# Control of the strain along [111] under uniaxial stress to set the volume per atom of GaP (zinc blende)

We determine the strain along [111] under uniaxial stress at which the volume per atom of GaP (zinc blende) reaches 21.13 Å³ within 0.03 Å³, using PBE calculations in SIESTA. Calculations are available only at the following settings: -2, -1, 0, +1 and +2 %.

The search starts at 0 %, giving 21.25 Å³.

The result so far is too high. Given that stretching a crystal usually gives it more volume, −2 % is chosen next and yields 20.97 Å³.

From a straight line through the last two runs, the target lies at about −0.9 %. The run at −1 %, the closest available setting, gives 21.11 Å³.

This meets the target of 21.13 Å³ within tolerance, and the search stops.